The task is to find the share of Pd replaced by Ni for which the density of CuPd2Sn (Pmmm) equals 10.544 g/cm³, allowing 0.050 g/cm³. Runs are done with r2SCAN+rVV10 in the unnamed code. We are restricted to 0, 25, 62.5, 87.5 and 100 %. Any other setting cannot be run.

First run at 100 %: 9.701 g/cm³. A value below the target at the end of the range leaves only one direction open. The run with 87.5 % comes next and gives 9.850 g/cm³. From a linear estimate the target lies at about 29 %. The run at 25 %, as near as is available, gives 10.547 g/cm³. This is close enough to 10.544 g/cm³, so the search ends here, after three runs.